We look for the biaxial strain in the (100) plane that brings the in-plane stress of LuGe2 (Cmmm) to 1.483 GPa, within 0.300 GPa, calculating each setting with r2SCAN in the unnamed code. The settings available for the runs are -2, -1, +1 and +2 %, and no others.

At -2 %, the first result is -3.196 GPa. So far the result is too low. We know that more stretching needs more tensile stress, so the next run uses -1 %. It gives -1.556 GPa. The linear estimate from the last two runs puts the target near +0.9 %. We run at +1 %, the closest setting available, and get 1.458 GPa. This is within the tolerance, so the search ends here.